For BiFeO3 (R3c), the band gap is to be brought to 0.91 eV, within 0.01 eV, by choosing the strain along [0001] under uniaxial stress. Calculations with PBEsol in GPAW at different settings settle the question. Calculations are available only at -2, -1, 0, +1 and +2 %, so the answer has to be chosen from among these settings.

We begin at 0 % and obtain 0.84 eV. This is too low, and with a single run it is not clear which way to go, so a second run is made at -2 %. It gives 0.77 eV. The linear estimate from the last two runs is about +2.0 %, so the next run is at the nearest available setting, +2 %. It gives 0.91 eV. The result agrees with 0.91 eV to within the tolerance, and no further runs are needed.